# Dependence of the minimum optical phonon frequency of AlGaPN (R3m) on pressure

For AlGaPN (R3m), the pressure is sought that gives a minimum optical phonon frequency of 116 cm⁻¹, with a tolerance of 1 cm⁻¹. All runs use PBEsol in the unnamed code. Calculations can be carried out at the following settings only: 0, 2.5, 5 and 10 GPa.

Run 1, at 0 GPa, gives 120 cm⁻¹. The first run used an end setting of the range and its result was too high, so only settings on one side remain. The next is 5 GPa, which gives 113 cm⁻¹. Drawing a straight line through the two latest results puts the target near 2.9 GPa, so the next run is at 2.5 GPa. It gives 116 cm⁻¹. The result agrees with the target of 116 cm⁻¹ to within the tolerance, so the search is complete after three runs.